For Li2TaNbO6 (R3), the effective hole mass is to be brought to 1.93 mₑ, within 0.01 mₑ, by choosing the strain along [0001] under uniaxial stress. Calculations with PBEsol in SIESTA at different settings settle the question. The calculations use crystal structures that had already been relaxed with another method, PBE. Here the available settings are -1.6, -0.8, 0, +0.8 and +1.6 %, and results exist for no others.

A first calculation at +1.6 % yields 1.79 mₑ. We started at one end of the available settings, and the value there is too low. Only the settings on the opposite side can help, so the next run uses +0.8 % and yields 1.83 mₑ. The value moved the right way but not far enough. A run further on, at -0.8 %, gives 1.91 mₑ. The direction was right, but the step was too small. Going on to -1.6 % yields 1.97 mₑ. Since no further setting lies between -1.6 % and -0.8 %, and neither of their results is within the tolerance of the target, no setting satisfies the condition. The closest is -0.8 %, which gives 1.91 mₑ. Linear interpolation between the two results suggests that 1.93 mₑ would be met at about -1.07 %.